This entry records a search among 10 crystals of space group Imm2 for one with a minimum direct gap of 1.1 eV, to within 0.1 eV. Candidates are calculated one after another using PBEsol in the unnamed code.

The candidates and their mean nearest-neighbour distance, as obtained in earlier calculations, are as follows.

\begin{tabular}{lr}
\hline
candidate & mean nearest-neighbour distance (Å) \\
\hline
Sr2CdWO6 & 2.07 \\
Cd2HgSeS2 & 2.55 \\
LuYSc2O6 & 2.09 \\
Al4GaSb5 & 2.66 \\
BaSrPb2O6 & 2.25 \\
GaIn4As2P3 & 2.53 \\
Mg2Zn2CdS5 & 2.39 \\
La2Sc2Ga2InN7 & 2.20 \\
Zn5TeSe2S2 & 2.41 \\
Ga5AsP3N & 2.27 \\
\hline
\end{tabular}

Previous results for crystals of space group Imm2 point to an opposing tendency, namely that a larger mean nearest-neighbour distance mostly accompanies a smaller minimum direct gap. This informs the choice.

The search began with GaIn4As2P3. Its minimum direct gap came out as 0.2 eV.

Too low. Following the rule of thumb, Mg2Zn2CdS5 was chosen next for its smaller mean nearest-neighbour distance of 2.39 Å, and it gave 2.0 eV.

A linear estimate from the last two results placed the target at a mean nearest-neighbour distance of about 2.46 Å. The nearest candidate left was Zn5TeSe2S2 (2.41 Å), which gave 1.1 eV.

The result matches the target of 1.1 eV, so this is the crystal that was looked for. The search took three runs.